## Mean nearest-neighbour distance of WSeS (R3m) as a function of pressure

This record follows a search for the pressure that brings the mean nearest-neighbour distance of WSeS (R3m) to 2.4449 Å, within 0.0005 Å. All runs used PBE+D3(BJ) in GPAW. Results can be looked up for the settings 0, 1, 2 and 3 GPa, but not for any intermediate setting.

The search begins with a run at 0 GPa. The result is 2.4518 Å.

At this point the result is too high. It is known that pressure usually brings the atoms closer together. The search therefore continues with 2 GPa, and the value becomes 2.4451 Å. Since this is within the tolerance, the search is complete.